I looked for one of 11 crystals that contain zirconium with a Young's modulus of 235 GPa within 6 GPa, calculating the candidates one by one with PET-OMat-S in UPET. Earlier calculations already give us the formation energy for every candidate, listed here:

```json
[
  {"candidate": "Zr5CN4", "structure": "I4/m", "formation energy (eV/atom)": -1.666},
  {"candidate": "ZrHf3", "structure": "P-6m2", "formation energy (eV/atom)": 0.001},
  {"candidate": "ZrCuSn2", "structure": "P4/nmm", "formation energy (eV/atom)": -0.330},
  {"candidate": "ZrCoP", "structure": "half-Heusler", "formation energy (eV/atom)": -0.999},
  {"candidate": "ZrPt", "structure": "CsCl type", "formation energy (eV/atom)": -0.935},
  {"candidate": "Zr2HfTi4TaSi8", "structure": "Cm", "formation energy (eV/atom)": -0.768},
  {"candidate": "Zr2MoN3", "structure": "P-3m1", "formation energy (eV/atom)": -1.273},
  {"candidate": "Zr2Hf4Ni3Pt3Ge6", "structure": "Pmm2", "formation energy (eV/atom)": -0.850},
  {"candidate": "Zr2Nb3N5", "structure": "I4/mmm", "formation energy (eV/atom)": -1.274},
  {"candidate": "ZrAgGe2", "structure": "P4/nmm", "formation energy (eV/atom)": -0.383},
  {"candidate": "Zr3Ta3In4", "structure": "Amm2", "formation energy (eV/atom)": 0.131}
]
```

For crystals that contain zirconium, previous results suggest that where the formation energy is higher, the Young's modulus is mostly lower. I let that guide the search.

First up was ZrPt, at 32 GPa.

Too low, so I moved to a crystal with a lower formation energy, namely Zr5CN4 (-1.666 eV/atom), which gave 353 GPa.

Drawing a straight line through the two latest results gives about -1.397 eV/atom for the formation energy. Zr2Nb3N5, at -1.274 eV/atom, is the nearest of the remaining crystals, and its result was 270 GPa.

A linear estimate from the last two points suggests a formation energy of roughly -1.109 eV/atom. The closest remaining candidate is ZrCoP at -0.999 eV/atom, which gave 222 GPa.

Fitting a straight line to the last two results gives a formation energy of -1.073 eV/atom or so for the target. Among the rest, Zr2MoN3 is closest at -1.273 eV/atom, and its value came to 235 GPa.

This crystal fits the target, so no further candidates needed checking.